## Which of the crystals of space group Imm2 has the wanted minimum direct gap

12 crystals of space group Imm2. Looking for a minimum direct gap of 1.428 eV (within 0.100 eV). One calculation per candidate, G0W0@PBE in VASP. Crystal structures: relaxed with PBEsol first. The values here were calculated on those.

Candidates and their mean atomic mass, known in advance:

| candidate | mean atomic mass (u) |
|---|---|
| Al3SbAs2 | 58.8 |
| Si2Ge | 42.9 |
| AlB2P3 | 23.6 |
| Mg2Hg3Se5 | 104.5 |
| LaScAl2O6 | 33.4 |
| Si3Ge | 39.2 |
| Si2Ge3Sn | 65.5 |
| In3AsP2 | 80.2 |
| Al3Ga2As3P2 | 50.7 |
| CsInP2S6 | 50.2 |
| Al3Sb2P | 59.2 |
| SrTi2PbO6 | 48.7 |

Among crystals of space group Imm2, earlier results link a higher mean atomic mass to a smaller minimum direct gap in most cases. The choice follows this. Al3SbAs2 first. Result: 1.705 eV. Too high. Next comes Si2Ge3Sn, whose mean atomic mass is higher at 65.5 u. Its result is 1.006 eV. From the last two results, a straight line points to a mean atomic mass of about 61.5 u. Ran Al3Sb2P (59.2 u): 1.508 eV. This is the crystal we were looking for. The search ends.